For EuO (rock salt), runs with MACE-MPA-0 in MACE search for the share of Eu replaced by Ba that brings the mean nearest-neighbour distance to 2.749 Å, within 0.010 Å. Runs are possible only at 0, 25, 50, 75 and 100 %.

A first calculation at 100 % returns 2.795 Å. Too high: that was the outcome of the first run, made at the end of the available range. With the search now confined to one side, 50 % is tried next and gives 2.692 Å. From the last two results, a straight line suggests roughly 78 %. The nearest choice is 75 %, which gives 2.749 Å. The target of 2.749 Å is met within the tolerance, and the search is complete after three runs.